Find the strain along [010] under uniaxial stress for which the volume per atom of FeSbO4 (Cmmm) is 11.202 Å³, to within 0.010 Å³. The volume per atom comes from PBEsol calculations in the unnamed code. The available settings are -1.2, 0, +1.2 and +2.4 %. There are no runs at any other setting.

The first run is at 0 % and gives 11.114 Å³. The value so far is too low. Since stretching a crystal usually gives it more volume, the next setting to try is +2.4 %, on the side that this points to. It gives 11.306 Å³. A straight line through the last two runs reaches the target at about +1.1 %. The nearest available setting is +1.2 %, which gives 11.208 Å³. This lies within the tolerance of the target, and the search is done.